The question to be answered is at which biaxial strain in the (11-20) plane the Young's modulus of NaRhO2 (R-3m) reaches 169.62 GPa, within 1.00 GPa. It is answered by calculations with PBEsol in Quantum ESPRESSO 7.5. It is assumed that runs are possible at 0, +1, +2 and +3 % and at no other settings.

A first run is made at 0 %, and a value of 177.17 GPa is obtained. The first run is made at an extreme setting and yields a value that is too high. The remaining settings all lie on one side of it, so +1 % is chosen next. The result is 169.10 GPa. The required value, 169.62 GPa, is reproduced within the tolerance, and the search is concluded.